This search looks for the share of Al replaced by Ga that gives ScAl2InO6 (R3) a volume per atom of 10.58 Å³, within 0.05 Å³. All runs use PBE in VASP 6.6.1. The available settings are 0, 25, 50, 75 and 100 %. No others can be run.

The first run is at 50 %. It gives 10.80 Å³. Above target. With one point the trend is unknown, so 100 % is tried next. Result: 11.28 Å³. By a straight line through the last two results, the target lies near 27 %. 25 % is the closest setting available. It yields 10.56 Å³. This is close enough. The search is complete after three runs.

Here are the runs, in the order in which they were done.

| share replaced (%) | volume per atom (Å³) |
|---|---|
| 50 | 10.80 |
| 100 | 11.28 |
| 25 | 10.56 |